We had 14 crystals with the half-Heusler structure and wanted one with a minimum optical phonon frequency of 235.3 cm⁻¹, give or take 4.0 cm⁻¹. Each candidate took its own PET-OMat-S calculation in UPET 0.3.1, one after the other. From earlier calculations we already had the bulk modulus of each candidate, listed below.

| candidate | bulk modulus (GPa) |
|---|---|
| VFeSb | 150.20 |
| TaInPt | 156.21 |
| GaCuSi | 83.99 |
| SrCuSb | 45.77 |
| ScPdSb | 101.86 |
| CaCuBi | 50.87 |
| TaAlPt | 164.71 |
| TaGaPt | 166.19 |
| YPtBi | 79.34 |
| InAuSn | 50.70 |
| IrMoSi | 223.28 |
| ZrCoAs | 133.04 |
| TaTlPt | 145.83 |
| VOsSb | 142.42 |

The choice was guided by earlier results for crystals with the half-Heusler structure, where those with a higher bulk modulus mostly also had a higher minimum optical phonon frequency.

Our first calculation was for GaCuSi and gave a minimum optical phonon frequency of 111.8 cm⁻¹.

That was too low, so the next crystal had a higher bulk modulus. It was IrMoSi, with 223.28 GPa, and it gave 234.8 cm⁻¹.

That matched 235.3 cm⁻¹, which made this the crystal we had been after.